Among 12 crystals of space group P4/nmm, one is to be found whose maximum zone-centre phonon frequency without LO shift equals 201.9 cm⁻¹ within a tolerance of 20.0 cm⁻¹. The candidates are calculated one after another, with SevenNet-0 in SevenNet.

The table below lists the volume per atom of the candidates, taken from earlier calculations.

| candidate | volume per atom (Å³) |
|---|---|
| YAlPt2P | 18.583 |
| NbWC | 13.065 |
| WO3 | 14.450 |
| ZrCoP2 | 14.467 |
| CoPdGe | 13.700 |
| BaSrHfSnO6 | 14.409 |
| BaCuOF | 16.295 |
| TiMnCo4Pb2 | 14.550 |
| TaNbN | 13.399 |
| PrMg2Al2 | 23.534 |
| CaCu2Sn2 | 21.542 |
| YScN2 | 13.269 |

Earlier results for crystals of space group P4/nmm show a tendency for a larger volume per atom to go with a lower maximum zone-centre phonon frequency without LO shift, and this tendency guides the search.

For YAlPt2P, taken first, the maximum zone-centre phonon frequency without LO shift comes out as 310.2 cm⁻¹. The value lies above the target. A candidate with a larger volume per atom is therefore needed, and CaCu2Sn2, with 21.542 Å³, is calculated, giving 193.2 cm⁻¹. The search is concluded here, as this crystal gives the required value.